Screening crystals of space group Pm-3m that contain oxygen by linear thermal expansion coefficient at 300 K

From 13 crystals of space group Pm-3m that contain oxygen, find one with a linear thermal expansion coefficient at 300 K of 15.42 ×10⁻⁶/K, to within 0.30 ×10⁻⁶/K. Candidates are calculated singly with PBEsol in Quantum ESPRESSO. The shear modulus of each candidate is known from earlier calculations:

| candidate | shear modulus (GPa) |
|---|---|
| TaO | 181.81 |
| BaSr3O4 | 51.86 |
| SrCa3O4 | 72.94 |
| Sr3CaO4 | 63.18 |
| Sr3SnO | 39.18 |
| Sr3PbO | 37.61 |
| Sc3GaO | 75.39 |
| Sc3InO | 70.80 |
| Ca3PbO | 47.42 |
| CaMg3O4 | 105.29 |
| SrCd3O4 | 55.77 |
| Sc3AlO | 71.66 |
| Ba3PbO | 26.88 |

Since earlier results for crystals of space group Pm-3m that contain oxygen mostly pair a higher shear modulus with a smaller linear thermal expansion coefficient at 300 K, this trend directs the search. Candidate one, SrCa3O4, has a linear thermal expansion coefficient at 300 K of 13.17 ×10⁻⁶/K. To bring the value up, Ca3PbO is taken next, since its shear modulus is lower (47.42 GPa). The result is 15.58 ×10⁻⁶/K. This is the crystal that was looked for, so the search ends here.